Which of 11 crystals of space group Cm that contain nitrogen has a minimum optical phonon frequency of 174 cm⁻¹, within 4 cm⁻¹? I worked through them one at a time with PET-OMat-S calculations in UPET. The table below lists the bulk modulus of every candidate, as known from earlier calculations.

```
candidate	bulk modulus (GPa)
Hf3Nb3C2N4	260.84
Al3Ga2As3N2	85.87
YSc4Al2N7	150.44
Al5Ga3As5N3	75.53
Al4As2PN	85.21
Al2In6SbN7	96.88
In6PN5	103.11
GaInAsN	79.70
Ta4Nb2N3	270.76
Zr2Hf2NbN5	253.45
Nb3CrC2N2	293.24
```

Earlier results for crystals of space group Cm that contain nitrogen suggest that the minimum optical phonon frequency is mostly higher when the bulk modulus is higher. That guided my choice. First I calculated Al3Ga2As3N2 and got 81 cm⁻¹. To bring the value up, Nb3CrC2N2 is chosen for its higher bulk modulus (293.24 GPa). Result: 174 cm⁻¹. This is the one, and the search ends here.